Target ionisation energy in films with (100) faces

The question is which of 13 films with (100) faces has an ionisation energy of 6.00 eV, within 0.20 eV. The ionisation energy is calculated with PBE in VASP 6.6.1, one candidate after the other. Below is the mean nearest-neighbour distance for each candidate. These values come from earlier calculations.

| candidate | crystal structure | film | mean nearest-neighbour distance (Å) |
|---|---|---|---|
| MgF2(100) | rutile | 7.0 Å | 1.9563 |
| CsLiTeO4(100) | I-4 | 15.1 Å | 2.0268 |
| Al3Ga2As2P3(100) | Imm2 | 4.0 Å | 2.3334 |
| MgZnF4(100) | Cmmm | 16.8 Å | 2.0061 |
| ZnSiN2(100) | Pna2_1 | 13.2 Å | 1.7856 |
| YClO(100) | P4/nmm | 5.9 Å | 2.3468 |
| SrSnO3(100) | Pnma | 11.6 Å | 2.1412 |
| AlGa2Sb3(100) | Imm2 | 8.8 Å | 2.6813 |
| NaAg4Br5(100) | C2/m | 6.0 Å | 2.6530 |
| Sc5AlN6(100) | C2/m | 14.2 Å | 2.1349 |
| KMgAs(100) | P4/nmm | 4.6 Å | 2.8123 |
| Sc5InN6(100) | C2/m | 20.5 Å | 2.2331 |
| SiGeO4(100) | C2 | 4.2 Å | 1.6650 |

In earlier results for films with (100) faces, the mean nearest-neighbour distance and the ionisation energy mostly move in opposite directions. A larger mean nearest-neighbour distance points to a lower ionisation energy. This guides the search.

First candidate: AlGa2Sb3(100). Result: 4.64 eV. The result is below the target. Next is YClO(100), whose mean nearest-neighbour distance is smaller, at 2.3468 Å. It gives 6.70 eV. The result is above the target. Next is NaAg4Br5(100), whose mean nearest-neighbour distance is larger, at 2.6530 Å. It gives 5.89 eV. The search is complete. This is the crystal it was looking for.